Adjusting pressure to set the minimum direct gap of Rb2Se (antifluorite)

For Rb2Se (antifluorite), the pressure giving a minimum direct gap of 3.312 eV, within 0.030 eV, was sought. The runs used HSE06@PBE in GPAW 26.7.0. The calculations used structures previously relaxed with r2SCAN. Runs were available for 0, 1, 2 and 4 GPa, and only for these.

The first run, at 0 GPa, gave 2.950 eV.

With the first run at the end of the range and its value too low, only one direction was left to search. The run at 1 GPa followed and returned 3.137 eV.

A straight line through the last two runs reached the target at about 1.9 GPa. The nearest available setting was 2 GPa, which gave 3.296 eV.

Since this met the target within the tolerance, the search was complete after three runs.